The task is to find the biaxial strain in the (0001) plane at which the volume per atom of ZnS (R3m) reaches 19.893 Å³, within 0.020 Å³. Each run is a Stillinger-Weber calculation in LAMMPS 22 Jul 2025. The workflow accepts -0.8, 0, +0.8 and +1.6 % as settings and no others.

The first run, at 0 %, gives 19.749 Å³. +0.8 % is chosen next because the value is too low and stretching a crystal usually gives it more volume. The calculation returns 19.884 Å³. With this result inside the tolerance, the workflow finishes after two runs.